Strain along [110] under uniaxial stress and the density of CoBiO3 (P4mm)

Task: find the strain along [110] under uniaxial stress at which CoBiO3 (P4mm) has a density of 8.944 g/cm³ (tolerance 0.005 g/cm³). Method: PBE, in the unnamed code. Only the settings -4.5, -3, -1.5 and 0 % are available for calculation.

Starting at 0 %: 8.853 g/cm³. The value so far is too low. Since stretching a crystal usually lowers its density, the next setting is -1.5 %, on the side this indicates. It gives 8.880 g/cm³.

Estimate (straight line, last two runs): -5.1 %. Available setting closest to it: -4.5 %, with 8.944 g/cm³. That meets the target of 8.944 g/cm³ within the tolerance, so no further run is needed.